Using VASP with LAK, we determined which share of Cd replaced by Hg brings the band gap of Cd2PbTe2Se (Cm) to 1.001 eV, allowing a deviation of 0.030 eV. The atomic positions and cell parameters used were those obtained from a previous r2SCAN relaxation. Runs are available at 0, 25, 50, 75 and 100 % and at no other settings.

The initial setting of 0 % results in 1.577 eV. Since the first run was made at an extreme setting and the value obtained was too high, the remaining settings all lie on one side. Of these, 50 % is the next, and it gives 0.980 eV. This lies within the tolerance, and the search ends here.